Target for this search: a maximum zone-centre phonon frequency without LO shift of 186 cm⁻¹, within 20 cm⁻¹, among 10 crystals of space group C2/m. Candidates are calculated in turn with MACE-MPA-0 in MACE. Each candidate's volume per atom, taken from earlier calculations, appears in the following table.

```
candidate	volume per atom (Å³)
Zr2TiSiO8	11.2
Zn2Al5	16.2
YIn4N5	13.4
HfPtSn2Se8	26.9
TaNb4As5	18.2
Co3Bi2P2	16.9
Zr2Ta5C7	11.6
Y3Sc2InN6	13.4
Ta6C5	11.9
FeCo2Ni	11.3
```

Guiding the choice is a rule from earlier results for crystals of space group C2/m: as volume per atom rises, maximum zone-centre phonon frequency without LO shift mostly falls.

The search begins with TaNb4As5, which gives 227 cm⁻¹. Too high. Next is HfPtSn2Se8, whose volume per atom of 26.9 Å³ is larger, with a result of 194 cm⁻¹. Here the result is within the tolerance around the target 186 cm⁻¹, so this is the crystal sought.